The ionisation energy of AlP (wurtzite) as a function of thickness of a film with (10-10) faces

The task is to find the thickness of a film with (10-10) faces at which AlP (wurtzite) has an ionisation energy of 5.979 eV, to within 0.004 eV. The calculations use r2SCAN+D4 in the unnamed plane-wave code. The choice of settings is limited to 6.7, 10, 13.4 and 16.7 Å.

We start at 13.4 Å and obtain 5.901 eV. Too low, but a single point does not tell the direction. The second run, at 16.7 Å, gives 5.895 eV. Moving this way made things worse, so we turn to 10 Å. This gives 5.917 eV. Still on the same side of the target, we go on to 6.7 Å. This gives 5.977 eV. This meets the target of 5.979 eV within the tolerance, and the search stops.

The table gives each of these runs in the order in which they were carried out.

```
thickness (Å)	ionisation energy (eV)
13.4	5.901
16.7	5.895
10	5.917
6.7	5.977
```